For PbO2 (rutile), we look for the thickness of a film with (100) faces that gives an electron affinity of 7.24 eV within 0.03 eV, using PBEsol calculations in VASP 6.6.1. Runs are possible only at 5, 7.5, 10 and 12.5 Å, and the search therefore stays within this set.

We begin with a run at 7.5 Å. It gives 7.08 eV. This is too low, and one run does not show which way to go, so we make a second run at 10 Å. It gives 7.26 eV. With this result inside the tolerance around the target of 7.24 eV, the search concludes after two runs.